# Ga2TeSe (P-6m2): setting the density by means of the pressure

The question is at which pressure the density of Ga2TeSe (P-6m2) reaches 5.094 g/cm³, within 0.030 g/cm³. Calculations with rVV10 in the unnamed code provide the answer. Calculations are available only at 0, 1, 2, 3 and 4 GPa, so the search is confined to these settings.

The value obtained at 0 GPa, the starting point, is 5.036 g/cm³. It is known that pressure raises the density. As the result so far was too low, the search continued with 2 GPa, yielding 5.339 g/cm³. With the target enclosed by the runs at 0 GPa and 2 GPa, the search continues at 1 GPa, where the value is 5.201 g/cm³. Although the target of 5.094 g/cm³ lies between the values obtained at the neighbouring settings 0 GPa and 1 GPa, neither value is within the tolerance, so the search found no setting. The nearest result, 5.036 g/cm³, belongs to 0 GPa, and interpolating along a straight line gives about 0.4 GPa as the point where the target would be reached.